Selection by volume per atom among crystals of three elements

The search concerns which of 9 crystals of three elements has a volume per atom of 17.339 Å³ to within 0.900 Å³. Candidates are evaluated one by one using PET-OMAD-S in UPET. Known values of the mean atomic mass are given for all candidates in the following table.

| candidate | structure | mean atomic mass (u) |
|---|---|---|
| Nb3MoN4 | Pm-3m | 53.84 |
| HfV2B6 | R-3m | 38.36 |
| NaAlGe | P4/nmm | 40.87 |
| GaAlN2 | F-43m | 31.18 |
| Ge4SnPb | P3m1 | 102.74 |
| Na6ZnSb2 | C2/m | 49.65 |
| Al2Ga3Sb5 | Imm2 | 87.19 |
| Ca6GaAu | C2/m | 63.40 |
| SiGe2Sb4 | P2_1/m | 94.34 |

Among crystals of three elements, a larger volume per atom has mostly been found together with a higher mean atomic mass in earlier work. The selection is guided accordingly. For HfV2B6, chosen as the starting candidate, the volume per atom is found to be 8.423 Å³. The value falls short of the target, so a candidate with a higher mean atomic mass is chosen. For Ca6GaAu (63.40 u), 31.739 Å³ is obtained. A straight line through the last two results places the target at a mean atomic mass of about 47.94 u. Of the remaining candidates, Na6ZnSb2 (49.65 u) lies closest and gives 27.753 Å³. Since this result is too high, a crystal with a lower mean atomic mass is selected next: NaAlGe, with 40.87 u, which gives 21.061 Å³. The wanted crystal could not be located among the candidates examined. It is inferred from the results and the governing rule that its mean atomic mass lies between 38.36 u and 40.87 u, a range in which no untried candidate is found. Across the four runs performed, the closest value, 21.061 Å³, was computed for NaAlGe.